We search for the pressure that sets the mean nearest-neighbour distance of TiAl3CuPt (Amm2) to 2.6673 Å within 0.0020 Å. Each run uses PBEsol in VASP 6.6.1. Calculations are available only at 0, 1.5, 3 and 6 GPa.

We begin with 0 GPa, which gives 2.6720 Å. The result to date is too high. The next step follows from the fact that pressure usually brings the atoms closer together. Setting 3 GPa gives 2.6548 Å.

A linear estimate places the target near 0.8 GPa. The closest available setting is 1.5 GPa. The run gives 2.6631 Å. The search ends without a setting inside the tolerance. The target, 2.6673 Å, falls between the results of the neighbours 0 GPa and 1.5 GPa. Of these, 1.5 GPa is closer, at 2.6631 Å. A linear estimate places the target at about 0.8 GPa.